# Matching a target Grüneisen parameter within crystals that contain zinc

Question: which of 8 crystals that contain zinc reaches a Grüneisen parameter of 0.59, within 0.03? I compute candidates one by one using PBEsol in VASP. I start from the Debye temperatures of the candidates, which earlier calculations provide:

| candidate | elastic Debye temperature (K) |
|---|---|
| MgZnBeTe3 (P3m1) | 225 |
| HgZnTe2 (P3m1) | 167 |
| Li4Zn4AsP3 (P-43m) | 472 |
| Zn3HgSe4 (P-43m) | 226 |
| MgZn2S3 (P3m1) | 342 |
| Zn2CdO3 (I-4m2) | 308 |
| ZnCdTe2 (P3m1) | 184 |
| MgZnO2 (P4/mmm) | 667 |

Among crystals that contain zinc, a higher Debye temperature has mostly gone with a larger Grüneisen parameter in earlier results. This guides which candidate I try next.

My first run is for ZnCdTe2. The Grüneisen parameter is 0.66. Above the target, so the next candidate should have a lower Debye temperature. HgZnTe2, at 167 K, gives 0.61. That puts it within the tolerance of the target, so this is the crystal sought, found after two runs.